Using PBEsol in VASP, we searched for the pressure giving a lattice parameter c of 4.9258 Å for NiAs (NiAs type), to within 0.0040 Å. The available runs covered 0, 2, 4 and 8 GPa and no other settings.

A first run at 0 GPa gave 4.9456 Å.
The value was too high. Since pressure usually shortens the lattice parameters, the next run used 2 GPa, which gave 4.9258 Å.
This met the target of 4.9258 Å within the tolerance after two runs in total.